### The biaxial strain in the (0001) plane at which Ga4TeSe2S (P3m1) attains a chosen volume per atom

Here the question is at which biaxial strain in the (0001) plane the volume per atom of Ga4TeSe2S (P3m1) comes to 24.593 Å³ (within 0.060 Å³). Calculations with PBE+D3(BJ) in the unnamed plane-wave code provide the answer. Runs are available at -3.6, -2.4, -1.2 and 0 % and at no other settings.

A first run at 0 % returns 25.016 Å³. The value so far is too high. Since stretching a crystal usually gives it more volume, the next run moved to -1.2 %, which gave 24.603 Å³. The value 24.603 Å³ at -1.2 % is close enough to 24.593 Å³, which completes the search in two runs.